Band gap among films that contain indium

This search looks for a crystal among 10 films that contain indium whose band gap comes to 0.6 eV, to within 0.1 eV. Each is calculated in turn with PBEsol in VASP 6.6.1.

Earlier calculations supply mean nearest-neighbour distance for all candidates, listed below.

| candidate | crystal structure | film | mean nearest-neighbour distance (Å) |
|---|---|---|---|
| Al2InSb3(010) | Imm2 | 20.0 Å | 2.688 |
| AlIn2Cu3O6(100) | C2/m | 10.1 Å | 1.882 |
| MgIn(110) | P4/mmm | 13.7 Å | 3.147 |
| LiInSi2O6(001) | C2/c | 10.1 Å | 1.690 |
| ScAl3In2N6(10-10) | P31m | 4.9 Å | 1.894 |
| InNi(10-10) | P6/mmm | 16.5 Å | 2.567 |
| AlIn2N3(010) | Imm2 | 15.2 Å | 1.972 |
| InS(010) | Pnnm | 16.0 Å | 2.552 |
| GaIn3As2P2(010) | Cm | 8.3 Å | 2.464 |
| AlGaInSb3(010) | Cm | 6.6 Å | 2.681 |

The choice follows a trend seen before in films that contain indium. A larger mean nearest-neighbour distance there mostly means a smaller band gap.

First candidate: ScAl3In2N6(10-10). Band gap: 1.0 eV. The result is above target, so GaIn3As2P2(010), with a larger mean nearest-neighbour distance of 2.464 Å, is next. It gives 1.2 eV. The result for GaIn3As2P2(010) moved away from the target, against the rule of thumb. Mean nearest-neighbour distance is not all that counts. Result too high. Next candidate MgIn(110), mean nearest-neighbour distance 3.147 Å, larger than before. Result 0.0 eV. From a linear estimate, the target lies at a mean nearest-neighbour distance of about 2.805 Å. Al2InSb3(010) has 2.688 Å and yields 0.5 eV. Match found after four runs: this is the crystal that was sought.